Question: at which biaxial strain in the (0001) plane does the density of NbSeS (R3m) reach 5.748 g/cm³, within 0.020 g/cm³? Calculations with PBE+D3(BJ) in GPAW answer it. Runs are available only at -1.6, -0.8, 0, +0.8 and +1.6 %.

First run: +0.8 %, giving 5.678 g/cm³. The value so far is too low. Since stretching a crystal usually lowers its density, the next setting is 0 %. It gives 5.755 g/cm³. That is close enough to 5.748 g/cm³. Search done after two runs.